Calculations with PBE in VASP are run on 12 single layers, one after the other, until one has an effective hole mass of 1.0 mₑ within 0.1 mₑ. The table below lists the band gap of each candidate from earlier calculations.

```
candidate	band gap (eV)
LaSnSbTe4	0.692
WMoTe2SeS	1.226
Ge2SnSb6Te6Se6	0.464
SiPS3	1.517
Ge6SnPbSe5S3	1.033
GeBi2Te3Se	0.626
Hf2TiSe2S4	0.381
LuBiI6	3.016
GaGeTe	0.735
Mo2TeSeS2	1.274
ScSbSe3	1.148
Mg2GeSe6S	1.483
```

Earlier data on single layers show a trend. A larger band gap mostly comes with a larger effective hole mass.

1. First candidate: ScSbSe3. Result: 0.4 mₑ.
2. To bring the value up, a crystal with a larger band gap is chosen. This is Mg2GeSe6S (1.483 eV), which gives 0.6 mₑ.
3. The result falls short of the target. We move to SiPS3, with a larger band gap of 1.517 eV, and get 0.7 mₑ.
4. This is too low. A crystal with a larger band gap is next: LuBiI6, with 3.016 eV. It gives 1.8 mₑ.

The search ends without a match. Based on the results so far and the search rule, the wanted crystal should have a band gap between 1.517 eV and 3.016 eV. No untried candidate falls in that range. The closest result was for SiPS3, at 0.7 mₑ.